### Mean nearest-neighbour distance of La2SO2 (P-3m1) as a function of biaxial strain in the (11-20) plane

This experiment determines, with optB88-vdW in CP2K, the biaxial strain in the (11-20) plane at which La2SO2 (P-3m1) has a mean nearest-neighbour distance within 0.0008 Å of 2.5634 Å. No setting other than -1.2, 0, +1.2 and +2.4 % can be used in the runs.

First setting: +2.4 %. Result: 2.5648 Å.

The current result is too high. It is known that stretching a crystal usually moves its atoms apart, so the search moves to +1.2 %, where the value is 2.5629 Å.

With this result inside the tolerance, the search is concluded.

An interpolation between runs places the exact value of 2.5634 Å at about +1.52 %.